### Adjusting biaxial strain in the (100) plane to obtain a given band gap for ZrGe3O8 (C222)

The question taken up next concerns ZrGe3O8 (C222): which biaxial strain in the (100) plane gives it a band gap of 2.64 eV, to within 0.01 eV? It is settled by calculations with PBE in GPAW 26.7.0. Relaxation of the crystal structures had been carried out with PBEsol before the present calculations. Calculations are available at -3, -2, -1 and 0 % and at no other settings.

We begin at 0 %, where the calculation yields 2.58 eV.
The first run was placed at one end of the range of settings, and its result came out too low. Only settings on one side are left to try, so the search moves to −1 %, which gives 2.65 eV.
This lies within the tolerance of the target, and the search ends after two runs.